This brief records a search among 10 crystals of space group P-43m for a band gap of 2.662 eV (tolerance 0.100 eV). Each candidate is calculated in turn with FLEUR MaX-R8.1 at the WC level. The geometries were not optimised in these runs but taken from relaxations performed with r2SCAN.

Known values of mean atomic mass for the candidates are listed in the following table.

```
candidate    mean atomic mass (u)
Cu4ICl3                      60.9
AlGa3P4                      45.0
Zn3BeS4                      41.7
Ga3InSb4                    101.4
Mg3ZnO4                      25.3
Ga4Sb3P                      84.4
MgZn3S4                      43.6
Si3As4                       54.8
Li8AlGa3Rh4                  44.0
Cu3AsS4                      49.2
```

Previous calculations on crystals of space group P-43m show that a smaller band gap is mostly found together with a higher mean atomic mass. The next candidate is chosen with this in mind. The first result, for MgZn3S4, is 2.212 eV. Since the value falls short of the target, the next candidate has a lower mean atomic mass. This is Zn3BeS4 (41.7 u), which yields 2.652 eV. Since the value is sufficiently close to the target of 2.662 eV, this is the crystal that was being looked for. The search required two runs.